Suppose we want the volume per atom of CsPbF3 (cubic perovskite) to be 20.72 Å³, within 0.05 Å³. At which biaxial strain in the (001) plane does this happen? We find out through calculations with LDA, run in SIESTA 5.4.2. Only -1.5, -0.75, 0, +0.75 and +1.5 % are available as settings for the runs, and any answer must be chosen from among them.

We begin with a first run at 0 %, which gives 21.23 Å³.

Since the result so far is too high and since stretching a crystal usually gives it more volume, the sensible next step is -1.5 %. Running it gives 20.72 Å³. That result is close enough to the target, 20.72 Å³, and the search ends after two runs.